Which pressure gives WS2 (R3m) a lattice parameter c of 16.92 Å, within 0.03 Å? Runs with GFN1-xTB in tblite 0.8.0 settle it. Calculations can be done at 0, 1.5, 3 and 4.5 GPa and at no other setting.

At 3 GPa the result is 16.75 Å. So far the result is too low. Because pressure usually shortens the lattice parameters, the search moves to 0 GPa, which gives 17.20 Å. By a straight line through the last two points, the target lies at about 1.9 GPa. 1.5 GPa is the nearest setting and gives 16.94 Å. The target is met at 1.5 GPa, with 16.94 Å.